Among 8 crystals that contain lead, I looked for one with an effective electron mass of 0.77 mₑ within 0.03 mₑ, calculating the effective electron mass with PBEsol in Quantum ESPRESSO for one candidate at a time. The structures used here had been relaxed with PBE in advance.

Earlier calculations provide the band gap for each of the candidates. These values are collected in the table below.

| candidate | band gap (eV) |
|---|---|
| Pb2SeS (Fd-3m) | 0.4 |
| ZrTiPb2O6 (P4mm) | 1.8 |
| Hf2SiPbO8 (I-4m2) | 1.9 |
| WPb2O5 (Pnma) | 1.7 |
| SrLa4PbO8 (Amm2) | 2.9 |
| MgPbTeSe (P3m1) | 0.8 |
| Sr2SnPbO6 (I4/m) | 0.7 |
| ZnPbTeSe (P3m1) | 0.6 |

Within crystals that contain lead, earlier calculations show that the effective electron mass mostly rises together with the band gap, such that a larger band gap means a larger effective electron mass. The search followed this trend.

The first candidate was ZrTiPb2O6, for which I obtained an effective electron mass of 0.91 mₑ. This is too high, so I turned to a crystal with a smaller band gap: WPb2O5, whose band gap is 1.7 eV. It gave 0.77 mₑ. This agrees with 0.77 mₑ within the tolerance, so no further candidates needed to be examined.